A crystal with a chosen maximum zone-centre phonon frequency without LO shift among crystals that contain sodium

You wanted to know which of the 13 crystals that contain sodium has a maximum zone-centre phonon frequency without LO shift of 657.4 cm⁻¹, within 20.0 cm⁻¹. Since the maximum zone-centre phonon frequency without LO shift has to be calculated for one candidate at a time, I ran them one after another with SevenNet-l3i5 in SevenNet.

I started from the known mean atomic mass of each candidate, listed in the table below.

| candidate | mean atomic mass (u) |
|---|---|
| NaLiAl2O4 (C2/m) | 18.49 |
| NaNb2CuO6 (R3) | 36.83 |
| Na2CaZrS4 (Pc) | 38.19 |
| Na4CaTe2Cl2 (I4/mmm) | 50.90 |
| NaLiTe2 (P6_3/mmc) | 71.28 |
| Na2LiBiO4 (P-6m2) | 40.74 |
| Na3LiO2 (R-3m) | 17.98 |
| NaIn3P2Te2 (P-4m2) | 85.57 |
| Na2CuO2 (I4/mmm) | 28.30 |
| NaAu2N (P4/mmm) | 107.73 |
| Na6BrCl5 (Cmmm) | 32.92 |
| Na2InSn (F-43m) | 69.88 |
| Na2Mg2SiSe (Pmm2) | 33.61 |

For crystals that contain sodium, earlier results show the mean atomic mass and maximum zone-centre phonon frequency without LO shift mostly move in opposite directions: where the mean atomic mass is higher, the maximum zone-centre phonon frequency without LO shift is mostly lower. That guided the choice.

The search began with Na2CaZrS4, at 331.4 cm⁻¹. Since the result was below the target, I moved to Na3LiO2, with a lower mean atomic mass of 17.98 u, and got 754.5 cm⁻¹. A straight line through the last two results puts the target at a mean atomic mass of about 22.62 u. Of the crystals left, NaLiAl2O4 comes nearest, at 18.49 u, and it gave 670.0 cm⁻¹. That matches 657.4 cm⁻¹, so this crystal is the one the search was after.